**Searching among crystals that contain cobalt for a wanted density of states near the Fermi level**

Among 11 crystals that contain cobalt, one with a density of states near the Fermi level of 0.720 states/eV per atom is wanted. Results within 0.040 states/eV per atom count as a match. The density of states near the Fermi level comes from PBE calculations in VASP 6.6.1, done for one candidate after another. The table below shows the known mean atomic mass of each candidate.

```
candidate	structure	mean atomic mass (u)
ZnCo3N	Pm-3m	51
Co3NiPt4	Im-3m	127
CoNi2Pt	Pmmm	93
GaCoAgSb	Pmn2_1	90
AlCo4Ge	P-6m2	56
CoCuRu2	P-6m2	81
Ti2Ta2Co5Ni	P4/mmm	81
Al5CoAg2	P-3m1	51
Mn3Co3Ge2	Amm2	61
CoRu2Mo	P-6m2	89
TiAl4CoNi2	Pmmm	42
```

Earlier results for crystals that contain cobalt show a trend. Those with a higher mean atomic mass mostly have a higher density of states near the Fermi level. We use this to guide the choice. The first candidate is CoRu2Mo. Its density of states near the Fermi level comes out as 1.142 states/eV per atom. The last result is above the target. So I looked for a lower mean atomic mass. AlCo4Ge has a mean atomic mass of 56 u and gives 1.604 states/eV per atom. Against the rule of thumb, AlCo4Ge moved the result away from the target. This shows that the mean atomic mass is not all that counts. The search is not finished yet. Since the value is too high, the search moves to a lower mean atomic mass. The next candidate is TiAl4CoNi2, with 42 u. It gives 0.694 states/eV per atom. This crystal meets the target. No further candidates need to be checked.